The question is which of 10 crystals of two elements has a longitudinal speed of sound of 3.7 km/s, to within 0.3 km/s. To answer it, we calculate the longitudinal speed of sound candidate by candidate, using rVV10 in VASP. Before we start, the table shows the known mean atomic mass of every candidate.

```
candidate,mean atomic mass (u)
TiC (rock salt),29.94
InAg3 (Cu3Au type),109.61
VC (rock salt),31.48
ZrTe2 (Pa-3),115.47
HfC (rock salt),95.25
LaN (rock salt),76.46
MoTe2 (Pa-3),117.05
GeTe (R3m),100.11
PdTe2 (Pa-3),120.54
HfO2 (I4_1/amd),70.16
```

Earlier results tell us something useful about crystals of two elements: when the mean atomic mass is higher, the longitudinal speed of sound is mostly lower. This guides which candidate we pick. Our first candidate, MoTe2, gives 4.2 km/s. To bring the value down, we go to a crystal with a higher mean atomic mass: PdTe2, at 120.54 u. This gives 3.6 km/s. This crystal meets the target of 3.7 km/s, so no more candidates need to be checked. In total the search took two runs.